One of 11 crystals of space group R3c is to be found whose elastic constant C12 is 149.9 GPa, to within 5.0 GPa. MACE-MPA-0 calculations in MACE 0.3.16 treat one candidate at a time. Earlier calculations give the formation energy of each candidate:

| candidate | formation energy (eV/atom) |
|---|---|
| ZnSiTe3 | 0.002 |
| ZnSiO3 | −2.149 |
| TiAlO3 | −2.983 |
| ZnSiSe3 | −0.240 |
| AlInC3N6 | −0.284 |
| ZrCdO3 | −2.551 |
| GaInS3 | −0.489 |
| ZnSiS3 | −0.377 |
| TiInO3 | −2.322 |
| LiTaSe3 | −0.731 |
| GdGaO3 | −2.775 |

Earlier results for crystals of space group R3c show that those with a higher formation energy mostly have a lower elastic constant C12. This guides the choice. For AlInC3N6, the first candidate, the elastic constant C12 is 61.7 GPa. The value falls short of the target, so the choice moves to a lower formation energy. TiInO3 (−2.322 eV/atom) gives 152.8 GPa. This matches the target of 149.9 GPa, so this crystal is the one sought. The search ends after two runs.